We looked for a net spin moment per atom of 0.70 μB, within 0.06 μB, among 13 crystals that contain iron. One candidate at a time was calculated with RPBE in GPAW. The crystal structures had been relaxed beforehand with a different method, PBE.

Earlier calculations provide the density of states near the Fermi level for every candidate. These values are given in the following table.

```
candidate    structure  DOS within 0.2 eV of the Fermi level (states/eV per atom)
Fe2BSb            P2_1                                                        0.6
FeGe            P6/mmm                                                        0.8
Fe2Co4SiPb        R-3m                                                        0.6
Fe2Co3Ni3        P-4m2                                                        0.8
Fe3Pt       Cu3Au type                                                        1.1
FeB               Pnma                                                        0.8
FeCoPd2           Pmm2                                                        0.9
Fe4Co3Pt        P4/mmm                                                        0.8
FeCo3            P-6m2                                                        1.0
Cr3FeSi4            R3                                                        0.7
Fe3Pd       Cu3Au type                                                        1.1
Fe2Co3Cu3        P-4m2                                                        0.7
Fe2Co3Pt3        P-4m2                                                        0.8
```

In earlier results for crystals that contain iron, crystals whose density of states near the Fermi level is higher mostly have a larger net spin moment per atom. We rely on this trend when selecting candidates.

FeCoPd2 was calculated first and gave a net spin moment per atom of 1.35 μB.

Since the value was above the target, we chose a crystal with a lower density of states near the Fermi level. The choice was Cr3FeSi4, at 0.7 states/eV per atom, which gave 0.35 μB.

The last result fell short of the target. We therefore moved to a higher density of states near the Fermi level and calculated FeGe (0.8 states/eV per atom), obtaining 0.68 μB.

It is therefore the crystal that was looked for. The search required three runs.